We want the pressure at which Al2GaSbAs2 (I-4m2) has a mean nearest-neighbour distance of 2.4888 Å. A deviation of up to 0.0040 Å is acceptable. The calculations use SevenNet-l3i5 in SevenNet. Only the settings 0, 2, 4 and 6 GPa are open to us.

We begin at 0 GPa. The result is 2.5414 Å.

So far the value is too high. We know that pressure usually brings the atoms closer together. The search therefore moves to 4 GPa. The result is 2.4907 Å. The target was 2.4888 Å. This result lies within the tolerance, so we stop after two runs.